Finding the right strain along [1-100] under uniaxial stress for a chosen volume per atom in AlW6SiC4 (P-6m2)

At which strain along [1-100] under uniaxial stress does the volume per atom of AlW6SiC4 (P-6m2) reach 12.15 Å³, to within 0.01 Å³? Calculations with PBEsol in VASP can answer that. Here the choice is restricted: a run can be set up at -2, -1, 0, +1 and +2 %, but nowhere else.

A first calculation is made at 0 %. It returns 12.11 Å³. The result so far is too low, and physics points the way: stretching a crystal usually gives it more volume. Moving accordingly to +2 % gives 12.20 Å³. By a linear estimate from the last two runs, the target lies near +0.9 %. The run at +1 %, the nearest setting available, gives 12.16 Å³. This lands close enough to the target of 12.15 Å³, and the search stops there.